Finding the thickness of a film with (11-20) faces that gives CoAgO2 (R-3m) a chosen mean nearest-neighbour distance

The thickness of a film with (11-20) faces is adjusted until the mean nearest-neighbour distance of CoAgO2 (R-3m) lies within 0.0010 Å of 1.8806 Å. Each run uses PBEsol as implemented in the unnamed code. The calculations are available only at the following settings: 4.3, 5.7, 7.1 and 8.5 Å.

A first calculation is made at 8.5 Å. It yields 1.9091 Å.

The first run was made at an extreme setting. Its result was too high. This left only the settings on one side as candidates. The next choice was 5.7 Å, which gave 1.8911 Å.

The target has not yet been reached in this direction. Continuing to 4.3 Å gives 1.8802 Å.

This result lies within the tolerance, so the search ends here.